### A crystal with a target minimum direct gap among crystals that contain magnesium

This section asks which of 11 crystals that contain magnesium reaches a minimum direct gap of 9.9 eV, to within 0.1 eV. Candidates are calculated one by one with PBE0@PBE in GPAW 26.7.0. Before these calculations, all structures were relaxed with PBEsol. The candidates and their known mean atomic masses are listed below.

```
candidate    structure  mean atomic mass (u)
MgZn3O4             Pm                 35.56
Mg7ZnTe2Se6       Amm2                 60.28
NaMgF3            Cmcm                 20.86
Mg3ZnSn2O8        R-3m                 35.98
MgSnO2          P2_1/m                 43.75
Na4Mg2SeS3        Fmm2                 31.57
MgCdHgS3          P3m1                 72.25
MgZnCd2O4         P3m1                 47.31
MgSiS3             R-3                 29.71
MgZn6CdO8           Cm                 41.06
MgPbN2            R-3m                 64.88
```

Among crystals that contain magnesium, a higher mean atomic mass mostly goes with a smaller minimum direct gap, as earlier results show. The search uses this to choose the next candidate.

Beginning with MgPbN2, the calculated minimum direct gap is 1.9 eV.

Being below the target, this calls for a candidate with a lower mean atomic mass. NaMgF3, at 20.86 u, gives 9.9 eV.

The result meets the target of 9.9 eV within the tolerance. This crystal is the one sought, and the search ends after two runs.